The task is to find a crystal with a density of 12.000 g/cm³ among 16 crystals that contain tantalum. A result within 0.400 g/cm³ counts. We run PET-OMat-S in UPET 0.3.1, one candidate at a time. We already know the mean atomic mass for every candidate. Here it is:

```
candidate,structure,mean atomic mass (u)
Ta2PdO6,P4_2/mnm,62.7
Ta3AlNi8,R3m,86.6
TaAlW5Mo,R3m,152.9
Ta2VC3,P-6,74.8
Ta3Ag,Cu3Au type,162.7
Na3TaS4,I-43m,47.3
TaNbN2,P-6m2,75.5
Sr2TaGaN4,P4mm,60.2
Ta5CrC6,C2/m,85.7
TiTa2VO8,P2/m,49.1
TaW2Mo,Cmm2,161.1
Ta2NbC3,Cmmm,81.8
Ta4N5,I4/m,88.2
TiTaRu2,Heusler,107.7
TaNbW2,P4/mmm,160.4
TiTa2CrN4,P3m1,64.7
```

For crystals that contain tantalum, past results show a trend. When the mean atomic mass is higher, the density is mostly higher as well. We let this guide the search.

The first candidate is Ta3Ag. Its density comes out at 15.020 g/cm³. Too high, so the next pick has a lower mean atomic mass. That is TiTaRu2, at 107.7 u, and it comes out at 11.702 g/cm³. We have found the crystal we were looking for. The search is over.